For PtS (P4_2/mmc), the question was at which biaxial strain in the (001) plane its mean nearest-neighbour distance would equal 2.326 Å, within 0.001 Å. It was answered with PET-OMat-S calculations run in UPET. No runs were possible at settings other than -3, -2, -1 and 0 %.

The starting point was 0 %, where the value came out as 2.334 Å. At this point the result was too high. It is known that stretching a crystal usually moves its atoms apart, so the search moved to -2 %. This gave 2.325 Å.

This met the target within the tolerance. In all, two runs were made. Exactly 2.326 Å would have been reached at about -1.78 %, interpolating between the runs.